**Picking a crystal from crystals that contain zinc by its minimum direct gap**

Among 10 crystals that contain zinc, the search looks for one whose minimum direct gap comes to 2.46 eV, give or take 0.10 eV, calculating candidates one by one with r2SCAN in GPAW 26.7.0. For every candidate, the mean atomic mass is known in advance and given in the following table.

| candidate | mean atomic mass (u) |
|---|---|
| V2Zn2O7 (C2/m) | 31 |
| ZnCd2HgSe4 (Pm) | 101 |
| Mg3ZnO4 (P-6m2) | 25 |
| Ca5ZnO6 (P-6m2) | 30 |
| Zn2CdHgS4 (Cm) | 72 |
| MgZn4CdO6 (Cm) | 41 |
| CaZnO2 (Cmmm) | 34 |
| CaZn2P2 (P-3m1) | 47 |
| Zn2HgTe2Se (P3m1) | 111 |
| MgZnSe2 (P-6m2) | 62 |

In earlier calculations on crystals that contain zinc, a higher mean atomic mass has mostly been accompanied by a smaller minimum direct gap, which gives the search a sensible direction.

First in line is Ca5ZnO6, with a calculated minimum direct gap of 3.01 eV.

That is too high, so the next candidate should have a higher mean atomic mass: CaZn2P2, with 47 u. It gives 1.45 eV.

Drawing a straight line through the two latest results suggests a mean atomic mass of roughly 36 u. The nearest remaining candidate is CaZnO2, at 34 u, which yields 2.32 eV.

A linear estimate places the target at a mean atomic mass of around 32 u, so the next candidate is V2Zn2O7, whose mean atomic mass is 31 u. It gives 2.51 eV.

With that, the target of 2.46 eV is met within the tolerance, and the search has found its crystal after four runs.